Calculations with LDA in CP2K 2026.2 are made, one candidate after another, to find which of 10 crystals of space group Cm that contain nitrogen reaches an effective hole mass of 0.694 mₑ within 0.010 mₑ. Before these calculations, the structures were relaxed with a different method, r2SCAN.

For each of the candidates, the minimum direct gap is already known from previous calculations and is shown below.

```json
[
  {"candidate": "YScInN3", "minimum direct gap (eV)": 1.213},
  {"candidate": "Sc3Al3Ga2N8", "minimum direct gap (eV)": 1.502},
  {"candidate": "YAl4Ga3N8", "minimum direct gap (eV)": 2.668},
  {"candidate": "Ga3AlN4", "minimum direct gap (eV)": 2.389},
  {"candidate": "ScAlN2", "minimum direct gap (eV)": 0.527},
  {"candidate": "YSc4InN6", "minimum direct gap (eV)": 0.468},
  {"candidate": "Y7AlN8", "minimum direct gap (eV)": 1.483},
  {"candidate": "Al4Ga3InN8", "minimum direct gap (eV)": 2.146},
  {"candidate": "AlGaB2N4", "minimum direct gap (eV)": 4.071},
  {"candidate": "GaAlN2", "minimum direct gap (eV)": 2.952}
]
```

Among crystals of space group Cm that contain nitrogen, a larger minimum direct gap has generally gone together with a larger effective hole mass in earlier results, and the search makes use of this.

The first calculation concerns GaAlN2, and the result is 0.617 mₑ.

This is too low, so a crystal with a larger minimum direct gap is taken next: AlGaB2N4, whose minimum direct gap is 4.071 eV. It gives 0.691 mₑ.

Since this result is within the tolerance, the crystal in question is the one looked for.